### Strain along [0001] under uniaxial stress as a handle on the minimum direct gap of MgSiO3 (R3c)

Here's the question: at which strain along [0001] under uniaxial stress does the minimum direct gap of MgSiO3 (R3c) reach 4.882 eV, to within 0.040 eV? We answer it with PBE calculations in VASP. The runs available to us cover -3, -1.5, 0, +1.5 and +3 %, and nothing in between.

The first run, at 0 %, gives 5.107 eV. Since the value is above the target and one run doesn't show the direction, we add a second run at -3 %, which gives 5.378 eV.

A straight line through the last two runs hits the target at about +2.5 %. The nearest available setting is +3 %, and there we get 4.653 eV. Drawing a straight line through these two points, the target falls at roughly +1.1 %. We go to +1.5 %, the closest setting we can use, and get 4.893 eV. So we are within the tolerance of the target and can stop here.